The task is to find, among 13 crystals that contain oxygen, one with a band gap of 5.28 eV ± 0.20 eV. Candidates are calculated one by one with r2SCAN+D3(BJ) in GPAW. The structures were relaxed with PBE before these calculations.

For all candidates the mean atomic mass is known in advance.

| candidate | mean atomic mass (u) |
|---|---|
| KSbSO2 (P4mm) | 45 |
| AlGa3O6 (R3) | 33 |
| ZnGeO3 (R-3) | 37 |
| Si2GeO6 (C222) | 25 |
| Ba2CuTeO2 (P4/mmm) | 83 |
| CaSnO3 (R-3) | 41 |
| GaBiO3 (R-3c) | 65 |
| AlIn3O6 (R3) | 47 |
| GeO2 (P3_221) | 35 |
| AlInCu2O4 (P-3m1) | 42 |
| LaAgO2 (R-3m) | 70 |
| ZnO (zinc blende) | 41 |
| Li4H3BrO3 (P2_1/m) | 14 |

Among crystals that contain oxygen, those with a higher mean atomic mass mostly have a smaller band gap. Earlier results show this. The search uses it.

The search starts with AlGa3O6. The result is 3.69 eV. Since this falls short of the target, the search moves to a lower mean atomic mass. Li4H3BrO3 has 14 u and gives 5.13 eV. This is the crystal that was sought. The search ends.